Using r2SCAN in the unnamed plane-wave code, I calculated the density of states near the Fermi level for one candidate at a time, to find which of 10 crystals that contain silicon reaches 0.48 states/eV per atom within 0.01 states/eV per atom.

Earlier calculations provide the mean nearest-neighbour distance for all of the candidates, which I list here.

| candidate | structure | mean nearest-neighbour distance (Å) |
|---|---|---|
| VMo2SiC4 | P3m1 | 1.9582 |
| Ac3Si | P6_3/mmc | 3.4055 |
| Co2NiIrSi4 | Pm | 2.2858 |
| Nb5WSi4 | P4/mmm | 2.7369 |
| NiPt3SiGe3 | Pm | 2.4200 |
| MoSiC2 | P6_3mc | 1.9294 |
| Si7C3 | R3m | 1.9805 |
| RuSiGe | P4/nmm | 2.4187 |
| W2SiGe | Cmmm | 2.5490 |
| Ta2SiC | Pmm2 | 2.3567 |

Among crystals that contain silicon, a larger mean nearest-neighbour distance has mostly gone together with a higher density of states near the Fermi level in earlier results, and this guided the search.

1. For Nb5WSi4, the first candidate, the result was 0.64 states/eV per atom.
2. That is too high, so I took a crystal with a smaller mean nearest-neighbour distance next: NiPt3SiGe3, with a mean nearest-neighbour distance of 2.4200 Å. It gave 0.28 states/eV per atom.
3. From a linear estimate through the last two results, a mean nearest-neighbour distance of about 2.5961 Å would be needed. The nearest candidate left was W2SiGe, at 2.5490 Å, giving 0.62 states/eV per atom.

I regret that the search ended without finding a crystal that meets the requirement. By the rule that guided it and by the results obtained, the mean nearest-neighbour distance of the wanted crystal should fall between 2.4200 Å and 2.5490 Å. No untried candidate lies in that interval. Of all the crystals computed, W2SiGe came closest, with 0.62 states/eV per atom.